Which of 12 crystals of four elements comes to an effective hole mass of 2.43 mₑ, within 0.10 mₑ, was determined through successive PBEsol calculations in CP2K 2026.2, one candidate per run. Earlier calculations give the band gap for each candidate, as shown below.

| candidate | structure | band gap (eV) |
|---|---|---|
| AlGaIn3P5 | C222_1 | 0.996 |
| ScNbPb2O6 | P4/mmm | 1.285 |
| BaSrNb4O12 | P2/m | 3.652 |
| ZrHf2SnO8 | I-42m | 3.542 |
| SrCaC2O6 | R-3 | 4.942 |
| ScGa2BP4 | Pm | 0.534 |
| Cs2BiSbO4 | C2 | 2.058 |
| ScAl2BiO6 | P4/mmm | 2.301 |
| SrBPF10 | P-62m | 7.164 |
| La2ScAlO6 | Cm | 3.083 |
| SnPbCl2O | Pmmn | 1.575 |
| Cs4TaGaCl12 | R-3m | 1.062 |

In earlier results for crystals of four elements, the band gap and the effective hole mass mostly rise together, and this relation guided which candidate came next. The first candidate is AlGaIn3P5, whose effective hole mass comes out as 0.18 mₑ. This is too low, so a crystal with a larger band gap is taken next: SrCaC2O6, with a band gap of 4.942 eV. It gives 2.47 mₑ. Its result meets the target of 2.43 mₑ within the tolerance, which identifies it as the crystal sought.